To find out at which biaxial strain in the (10-10) plane the mean nearest-neighbour distance of AuPd (R-3m) equals 2.8102 Å within 0.0010 Å, a series of EAM runs was made in LAMMPS 22 Jul 2025. Runs exist for 0, +0.75, +1.5 and +2.25 % and for no other settings.

We start at 0 %, which gives 2.8130 Å. An extreme setting was tried first. The value there is too high. Only one direction is left open. Setting +1.5 % is run next. It yields 2.7959 Å.

The results at 0 % and +1.5 % bracket the target, so +0.75 % is next. It gives 2.8099 Å. That result is within the tolerance, which ends the search. For exactly 2.8102 Å, interpolation between the runs suggests about +0.677 %.